**A wanted shear modulus and where to find it among elemental crystals**

In this example we search 10 elemental crystals for a shear modulus of 48 GPa, allowing 4 GPa, and we calculate the shear modulus of one candidate at a time with PW91 in SIESTA.

The following table summarises the mean nearest-neighbour distance for all candidates, as obtained in earlier calculations.

| candidate | structure | mean nearest-neighbour distance (Å) |
|---|---|---|
| Co | fcc | 2.487 |
| In | bcc | 3.323 |
| Ir | fcc | 2.741 |
| Ti | P6/mmm | 2.707 |
| Ag | fcc | 2.946 |
| Ni | fcc | 2.479 |
| Pd | P6_3/mmc | 2.778 |
| Li | bcc | 2.957 |
| Nb | bcc | 2.867 |
| Ti | fcc | 2.908 |

For elemental crystals, earlier results suggest that the mean nearest-neighbour distance and the shear modulus tend to move in opposite directions: a larger mean nearest-neighbour distance mostly comes with a lower shear modulus. This helps us choose among the candidates.

1. We start with Ir, whose shear modulus comes out as 204 GPa.
2. As the last result is too high, we pick In, whose mean nearest-neighbour distance of 3.323 Å is larger, and find 2 GPa.
3. Since the value is too low, the search turns to a smaller mean nearest-neighbour distance, choosing Li (2.957 Å). It gives 4 GPa.
4. As the last result is too low, we pick Pd, whose mean nearest-neighbour distance of 2.778 Å is smaller, and find 40 GPa.

So the search comes to an end without finding the crystal. If the guiding rule holds, its mean nearest-neighbour distance ought to lie between 2.741 Å and 2.778 Å, and the results gathered so far agree with that, but no candidate we have not yet tried has a mean nearest-neighbour distance in this range. The closest value we obtained was 40 GPa, for Pd.